## Setting the minimum direct gap of H12C20S (P-1) through the pressure

To find the pressure for which the minimum direct gap of H12C20S (P-1) is 0.69 eV (within 0.01 eV), I ran a series of rVV10 calculations in VASP 6.6.1. Only 0, 1, 2 and 3 GPa can be used as settings.

Starting at 0 GPa, I obtain 0.80 eV.

First run: an extreme setting, and the value is too high. There is nothing further out in that direction, so the search moves the other way. 1 GPa gives 0.69 eV. This is within the tolerance of the target, so I stopped the search here.